We want the biaxial strain in the (001) plane at which RbBr (rock salt) has an in-plane stress of -0.62 GPa, give or take 0.06 GPa. The runs below use PET-MAD-S 1.6 in UPET. Only the following settings are available for the runs: -1.6, -0.8, +0.8 and +1.6 %.

At +1.6 % the result is 0.50 GPa. The value so far is too high. Since more stretching needs more tensile stress, the next setting to try is +0.8 %, and that gives 0.27 GPa.

The linear estimate through the last two runs is about -2.30 %. Running the nearest setting, -1.6 %, gives -0.61 GPa. That is within the tolerance, so the search stops here.

Here is the full list of runs, in the order I ran them:

```
strain (%)  in-plane stress (GPa)
1.6                          0.50
0.8                          0.27
-1.6                        -0.61
```